A step-by-step search among crystals that contain caesium for a target band gap on the k-point mesh

In this example we search among 15 crystals that contain caesium. The goal is a band gap on the k-point mesh of 2.28 eV, within 0.10 eV. We run PBE+U calculations in VASP 6.6.1, one candidate after another. Gaps under 0.1 eV are given as zero.

Here is a table of the formation energy for all candidates. The values come from earlier calculations.

```
candidate     structure  formation energy (eV/atom)
Cs2MnW3O12         R-3m                       -2.23
Cs2V5O13           I4mm                       -2.42
Cs3TbV2O8        P2_1/m                       -2.72
Cs4Fe3NiF12       Im-3m                       -2.70
Cs6TiCrO7            Pc                       -2.20
CsFeRhF6           Imma                       -2.46
CsRb2CrO3         P2_13                       -1.70
Cs2Co2O3           Pnma                       -1.39
CsMn3MoO9         P-6c2                       -1.77
CsCoP3O9             P1                       -2.53
CsMg2V3O10       P4/mmm                       -2.33
CsMnBO3           P2_13                       -2.41
Cs4CdCo3F12          C2                       -2.67
CsGdGeS4     P2_12_12_1                       -1.56
CsSc2CrF10         Pmma                       -3.78
```

Earlier results for crystals that contain caesium show a trend. Those with a higher formation energy mostly have a smaller band gap on the k-point mesh. We use this to guide our choice.

1. Our first choice is Cs4Fe3NiF12. For it we obtain 3.48 eV.
2. The value lies above the target. The next candidate should have a higher formation energy. Cs6TiCrO7 has -2.20 eV/atom, and it gives 2.28 eV.

So this crystal matches the target of 2.28 eV. We can stop the search now.